# Matching a target effective electron mass within a set of crystals of space group Cm

The task is to find, among 12 crystals of space group Cm, a crystal with an effective electron mass of 0.267 mₑ, within 0.030 mₑ. Each candidate is calculated in turn with r2SCAN in VASP. The table below lists the minimum direct gap for every candidate, taken from earlier calculations.

| candidate | minimum direct gap (eV) |
|---|---|
| Zn2CdHg3Te6 | 0.419 |
| YScInN3 | 1.732 |
| In5As2P3 | 0.614 |
| La4SeS3O4 | 2.127 |
| Ba4Y2ScAlSe10 | 2.112 |
| HfGeSn2As4 | 0.863 |
| HfSi2Ge4SnO16 | 2.897 |
| MgHg7O8 | 0.458 |
| Si5Ge6Sn | 0.512 |
| BaMgBr2F2 | 4.684 |
| AlB3PN3 | 1.290 |
| BaZr2PbO6 | 4.320 |

Among crystals of space group Cm, a larger minimum direct gap has mostly gone with a larger effective electron mass in earlier results, which helps us decide what to try.

Our first calculation is for La4SeS3O4, and it gives an effective electron mass of 0.558 mₑ.

Too high. We move to Si5Ge6Sn, whose minimum direct gap is smaller at 0.512 eV, and get 0.277 mₑ.

That meets the target of 0.267 mₑ, and this crystal is the one we were after.